**Bulk modulus as a selection criterion for crystals that contain germanium**

This section describes a search among 9 crystals that contain germanium for one whose bulk modulus equals 168.71 GPa, within 3.00 GPa. Each candidate is calculated individually with r2SCAN in the unnamed code.

For all candidates, the mean nearest-neighbour distance has already been calculated. The values are collected below.

| candidate | mean nearest-neighbour distance (Å) |
|---|---|
| CaGeO3 (cubic perovskite) | 2.021 |
| Ge3Sn3N8 (Imm2) | 1.993 |
| SiGe2Sn3N8 (Cm) | 1.959 |
| CoGe2 (fluorite) | 2.425 |
| Zn2Ge3 (C2/m) | 2.618 |
| Si4GeC5 (P3m1) | 1.893 |
| BaGeO3 (cubic perovskite) | 2.121 |
| Si2GeSn3N8 (Cm) | 1.912 |
| SrGeO3 (cubic perovskite) | 2.059 |

For crystals that contain germanium, previous results indicate that the bulk modulus is mostly lower where the mean nearest-neighbour distance is larger. The next candidate is chosen on this basis.

Starting with Zn2Ge3, the result obtained is 73.36 GPa.

This is too low, so a crystal with a smaller mean nearest-neighbour distance is chosen next: SrGeO3, with a mean nearest-neighbour distance of 2.059 Å. It gives 193.41 GPa.

A linear estimate from the two most recent results puts the target near a mean nearest-neighbour distance of 2.174 Å. The nearest remaining candidate is BaGeO3 (2.121 Å), which yields 170.05 GPa.

This is the crystal that was sought, and the search concludes here.